I used HSE06 in VASP to find which of 11 films with (11-20) faces reaches an electron affinity of 2.6 eV. The tolerance was 0.1 eV, and each run covered one candidate. The geometries come from an earlier relaxation with r2SCAN. That is not the method behind the values here. The band gap of every candidate is already known from earlier calculations. I have listed them below.

```
candidate           crystal structure   film  band gap (eV)
MgZnCd3Te5(11-20)                 R3m  4.5 Å           2.96
PbTe(11-20)                 NiAs type  9.0 Å           1.10
Sn3TeSeS(11-20)                  P3m1  6.4 Å           0.79
Al2In3As3P2(11-20)                R3m  4.1 Å           2.53
NaYbS2(11-20)                    R-3m  7.7 Å           3.59
In2AsP(11-20)                     R3m  4.2 Å           2.35
AlIn2P2N(11-20)                  P3m1  3.8 Å           2.77
GaInAs2(11-20)                    R3m  6.2 Å           0.95
SrCuSb(11-20)                P6_3/mmc  6.7 Å           0.98
Pb2TeS(11-20)                    R-3m  6.5 Å           0.24
SnPb4Te5(11-20)                  R-3m  4.5 Å           1.55
```

Earlier results for films with (11-20) faces show that those with a larger band gap mostly have a smaller electron affinity. I used that to choose among the candidates.

1. The search began with PbTe(11-20). That gives 3.7 eV.
2. That is too high. So the next candidate has a larger band gap: MgZnCd3Te5(11-20), at 2.96 eV. It gives 3.1 eV.
3. Too high, so I picked NaYbS2(11-20), whose band gap is larger at 3.59 eV. Its result is 2.2 eV.

The short answer is that the search found nothing. In total it took three runs. Based on what we computed and on the search rule, the band gap we need lies between 2.96 eV and 3.59 eV. I went through the candidates we had not tried yet. None of them has a band gap in that range. The best we got was 2.2 eV, for NaYbS2(11-20).